To find the biaxial strain in the (001) plane that gives MnFe2Co (P2/m) a maximum atomic spin moment of 2.191 μB within 0.005 μB, I ran LDA calculations in VASP 6.6.1. These values rest on structures relaxed with PBE. The available settings for runs are -2, -1, 0, +1 and +2 %, and no others.

I started at 0 %, which gives 2.156 μB. Too low. One point does not tell which way to move, so the next run is at +1 % and gives 2.183 μB. The value moved toward the target but did not reach it. At +2 %, further along, it is 2.206 μB. There is no setting that meets 2.191 μB within the tolerance. The results for the neighbouring settings +1 % and +2 % lie on either side of it, and neither is close enough. +1 % is the closer one, at 2.183 μB. Joining the two results with a straight line gives about +1.3 % for the target.

Here are the runs, in the order in which they were made:

| strain (%) | max. spin moment of an atom (μB) |
|---|---|
| 0 | 2.156 |
| 1 | 2.183 |
| 2 | 2.206 |